Using PET-OMat-S in UPET 0.3.1, we search for the biaxial strain in the (11-20) plane that gives NiAuPdSn (P3m1) a volume per atom of 18.53 Å³, within a tolerance of 0.02 Å³. In this set of calculations, runs are possible at -3, -2, -1 and 0 % and nowhere in between.

At 0 %, the first result is 18.62 Å³.

We are too high at the moment. Recall that stretching a crystal usually gives it more volume. Following that, we try -1 % next, which gives 18.53 Å³. That is within the tolerance, so the search ends here after two runs.